This section searches for the pressure at which Ga2InP3 (Imm2) has a density of 4.52 g/cm³, within 0.02 g/cm³. The runs use PBEsol in VASP. Results are available for 0, 2, 4 and 8 GPa, and nowhere in between.

The search opens with a run at 0 GPa, which gives 4.42 g/cm³. So far the result is too low, and pressure raises the density. This points to 4 GPa as the next setting. It gives 4.63 g/cm³. A linear estimate from the previous two runs gives about 1.9 GPa. Next comes 2 GPa, the nearest available setting, with 4.53 g/cm³. Since this lies within the tolerance of the target, no further runs are needed.

All runs from the description above are collected here in the order of execution.

| pressure (GPa) | density (g/cm³) |
|---|---|
| 0 | 4.42 |
| 4 | 4.63 |
| 2 | 4.53 |